We look for the strain along [110] under uniaxial stress at which NaCl (rock salt) has a uniaxial stress of -0.3 GPa, within 0.1 GPa. All runs use PBEsol in GPAW. Only the settings -1.6, -0.8, +0.8 and +1.6 % are available for runs.

Run 1 at -1.6 % gives -0.6 GPa. So far the result is too low, and more stretching needs more tensile stress. The search therefore moves to -0.8 %, giving -0.3 GPa. This is within tolerance of the target, so the search ends.